Search over 12 crystals that contain germanium for a minimum direct gap of 3.6 eV, within 0.1 eV. Method: HSE06@PBE. Program: GPAW 26.7.0. One candidate per run. Geometries were not relaxed here. They were taken from a relaxation with PBE. Candidates and their known mean atomic mass:

```
candidate    structure  mean atomic mass (u)
Si2GeSn3O12         P2                 37.61
GeSnO4             I-4                 42.56
SiGeO4            P2/c                 27.45
GeC7             P-43m                 19.59
Ge3SnO8           Pmmm                 38.72
Li2GeTeO6           R3                 31.01
Ge2SnTe2S           Cm                 91.87
HfGeSn2N4           Cm                 68.07
ZrGe2SnO6       P4/mmm                 45.12
SiGeSn2O8           C2                 38.84
SiGePbN4            Pm                 51.99
Si3Ge              R3m                 39.22
```

For crystals that contain germanium, earlier results indicate that the minimum direct gap is mostly smaller where the mean atomic mass is higher. The search uses this to decide which candidate to try.

ZrGe2SnO6 is calculated first. It gives 3.0 eV. That is too low. So the next candidate has a lower mean atomic mass: Si2GeSn3O12, with 37.61 u. It gives 3.7 eV. That matches 3.6 eV. Search done after two runs.